Search among crystals that contain niobium for a target density

Among 10 crystals that contain niobium, a crystal with a density of 5.39 g/cm³, to within 0.20 g/cm³, was sought. Candidates were calculated one after another with MACE-MPA-0, using MACE. The table below gives the known mean atomic mass of each candidate.

```
candidate           mean atomic mass (u)
HfTaNbN3 (I4mm)                    82.39
TaNbN (P31m)                       95.95
NbWSi4 (P2_1/m)                    64.85
CsLaNb2O7 (P4/mmm)                 51.78
NbGe2 (I4/mmm)                     79.39
HfNb2NiSi4 (Pm)                    66.92
ZrHf2NbO8 (P-4m2)                  55.76
NbP2 (C2/m)                        51.62
Nb2AsP (Pc)                        72.93
TiNb2Mo5 (Cm)                      89.18
```

For crystals that contain niobium, previous results indicated that the mean atomic mass and the density mostly rose together, those with a higher mean atomic mass having a higher density. This informed the selection. The first candidate was Nb2AsP, whose density came out as 7.35 g/cm³. To lower the result, a candidate with a lower mean atomic mass was selected, namely ZrHf2NbO8 (55.76 u). It gave 8.20 g/cm³. The outcome for ZrHf2NbO8 did not follow the rule of thumb, showing that the mean atomic mass was only a partial guide, and the search continued. To lower the result, a candidate with a lower mean atomic mass was selected, namely NbP2 (51.62 u). It gave 5.40 g/cm³. With this result the search was complete, as the crystal met the target.